This memo sets out a search among 11 crystals of space group I4_1md for an elastic constant C12 of 180 GPa within 7 GPa, calculating one candidate at a time with PBEsol in GPAW 26.7.0. The table below lists the volume per atom of every candidate, as obtained in earlier calculations.

| candidate | volume per atom (Å³) |
|---|---|
| TaS | 15.04 |
| VS | 12.86 |
| NbS | 15.11 |
| SnSiO4 | 10.03 |
| SiCO4 | 9.60 |
| TiS | 14.31 |
| TaP | 15.50 |
| ScTaO4 | 11.81 |
| WP | 14.32 |
| WAs | 16.03 |
| MoAs | 15.90 |

For crystals of space group I4_1md, previous results indicate that the elastic constant C12 is mostly higher where the volume per atom is larger. The choice of the next candidate follows this trend.

1. First candidate: WAs, giving an elastic constant C12 of 200 GPa.
2. Being too high, this points towards a smaller volume per atom. The candidate NbS, with a volume per atom of 15.11 Å³, gives 152 GPa.
3. The straight line through the two latest results meets the target at a volume per atom of about 15.65 Å³. Among the remaining crystals TaP, with 15.50 Å³, is closest, and its result is 182 GPa.

The result lies within tolerance of the target of 180 GPa, so the search closes with this crystal.